At what biaxial strain in the (0001) plane does Zr2NbO6 (P-3m1) reach a volume per atom of 10.832 Å³, within 0.010 Å³? I addressed this with a series of PBE calculations in GPAW. Calculations can be carried out only at the following settings: 0, +1, +2 and +3 %.

The first run, at +3 %, gave 11.060 Å³.

Given that stretching a crystal usually gives it more volume, and that the value so far was too high, the appropriate next setting was +2 %. At this setting I found 10.982 Å³.

The last two runs, joined by a straight line, point to about +0.1 %. At 0 %, the closest available setting, I obtained 10.833 Å³.

With this value inside the tolerance, I stopped the search after three runs in total.